Using PET-OMat-S in UPET, I compute the volume per atom of one candidate after another among 16 crystals of space group P4/nmm until one is at 12.53 Å³ to within 0.70 Å³. I list the known mean atomic mass of every candidate here:

| candidate | mean atomic mass (u) |
|---|---|
| Co2Sb | 79.88 |
| NbPO5 | 29.12 |
| TaSN | 75.67 |
| LiZr | 49.08 |
| AlCu | 45.26 |
| ZrInCuBi | 119.64 |
| MnInGe | 80.80 |
| CsLiBr2 | 74.91 |
| TiRu | 74.47 |
| LaSbTe | 129.42 |
| HfBrCl | 97.95 |
| FeCo | 57.39 |
| NaGdInHg | 123.91 |
| LaNi2As2 | 81.23 |
| SrMnP2 | 51.13 |
| GeTe | 100.11 |

I go by a trend among crystals of space group P4/nmm: a higher mean atomic mass usually comes with a larger volume per atom.

For ZrInCuBi, the first candidate, the result is 21.29 Å³. Too high. I moved to LaNi2As2, whose mean atomic mass is lower (81.23 u), and got 17.23 Å³. By a straight line through the last two points, the target lies at a mean atomic mass of about 36.77 u. Of the candidates left, NbPO5 is closest with 29.12 u. It gives 12.72 Å³. Close enough to 12.53 Å³. This is the one.